# Finding a crystal with a chosen volume per atom among crystals that contain holmium

To find which of 10 crystals that contain holmium has a volume per atom of 17.73 Å³ within 0.60 Å³, I calculated the volume per atom for one candidate at a time with PBE in VASP. The mean atomic mass is already known for every candidate, as listed below.

| candidate | structure | mean atomic mass (u) |
|---|---|---|
| Ho2Ni15Ge2 | R-3m | 71.34 |
| Ho3Fe2Ni | P-3m1 | 110.86 |
| HoMnAl3Si | Pmma | 54.82 |
| Ho2NiAs2 | P6_3/mmc | 107.68 |
| Ho4MgCo | F-43m | 123.83 |
| Ho2YCo2Si3 | Cmcm | 77.61 |
| HoVC4 | Pbam | 43.99 |
| HoMn12C6 | R-3m | 47.17 |
| HoMn9In2 | P6_3/mmc | 74.08 |
| Ho4Mn3Bi6Sb2 | P-4m2 | 154.80 |

What helps in picking candidates is that, for crystals that contain holmium, earlier results mostly pair a higher mean atomic mass with a larger volume per atom.

For HoMn12C6, the first one tried, the volume per atom is 9.81 Å³.

We are below the target, so I chose Ho2NiAs2, which has a higher mean atomic mass (107.68 u). The calculation gives 20.48 Å³.

We are above the target, so I chose Ho2YCo2Si3, which has a lower mean atomic mass (77.61 u). The calculation gives 17.98 Å³.

So this crystal is the one, found after three runs.